## Target Fermi velocity of ZrN (rock salt): determination of the required strain along [001] under uniaxial stress

The strain along [001] under uniaxial stress at which the Fermi velocity of ZrN (rock salt) reaches 10.152 ×10⁵ m/s within 0.010 ×10⁵ m/s is sought. It is determined by AM05 calculations with Quantum ESPRESSO 7.5. Results can be obtained at 0, +0.75, +1.5 and +2.25 % and at no intermediate or additional settings.

A first run is made at 0 %, giving 10.336 ×10⁵ m/s. With the end of the range already tried and found too high, the remaining settings all lay on one side. Of these, +1.5 % was chosen next. It gave 10.146 ×10⁵ m/s. Since the target is reached within the tolerance, the search is complete. An exact 10.152 ×10⁵ m/s would correspond to about +1.453 %, as interpolated between the runs.